## Identifying a crystal with a prescribed minimum direct gap among crystals that contain gallium

The aim is to identify which of 12 crystals that contain gallium has a minimum direct gap of 2.7 eV, to within 0.2 eV. The minimum direct gap is calculated with G0W0@HSE06 in VASP 6.6.1, one candidate at a time. The crystal structures used in these calculations had previously been relaxed with r2SCAN. The following table lists the known mean atomic mass of each candidate.

| candidate | structure | mean atomic mass (u) |
|---|---|---|
| Ga3InSb4 | P-43m | 101 |
| Sc2GaInN4 | Cm | 41 |
| Ba2TaGaO6 | Fm-3m | 62 |
| ZnGa2SiN4 | I-42m | 36 |
| MgGa2Se4 | I-42m | 69 |
| AlGaIn2Te4 | I-42m | 105 |
| GaAlN2 | R-3m | 31 |
| GaInN2 | R-3m | 53 |
| Ga3InP4 | P-43m | 56 |
| HfZnGa2N4 | I-42m | 55 |
| AlGa3As3P | Pmm2 | 61 |
| Ga2InAs2P | Imm2 | 73 |

For crystals that contain gallium, previous results suggest that the mean atomic mass and the minimum direct gap tend to move in opposite directions: those with a higher mean atomic mass mostly have a smaller minimum direct gap. This serves as a guide in the present search.

1. The search begins with Ga3InSb4, for which the calculation gives 0.7 eV.
2. To raise the result, a candidate with a lower mean atomic mass is selected, namely MgGa2Se4 (69 u). It yields 2.8 eV.

The result matches the target of 2.7 eV within the tolerance, so this crystal is identified as the one sought.